## Search over biaxial strain in its plane for a chosen band gap of WMoTe4 (single layer)

The band gap of WMoTe4 (single layer) depends on the biaxial strain in its plane. The aim is a value of 0.97 eV, within 0.01 eV. The runs use PBEsol in the unnamed code. Calculations are available only at 0, +0.8, +1.6 and +2.4 %.

The search starts at 0 %. The result is 1.18 eV. The first run used an extreme setting. Its value was too high. Only settings on one side remain. The next run uses +1.6 %. It gives 1.04 eV. The last two runs define a straight line. It meets the target at about +2.40 %. The next run is at +2.4 %, the nearest available setting, and gives 0.98 eV. This is within the tolerance. The search ends here.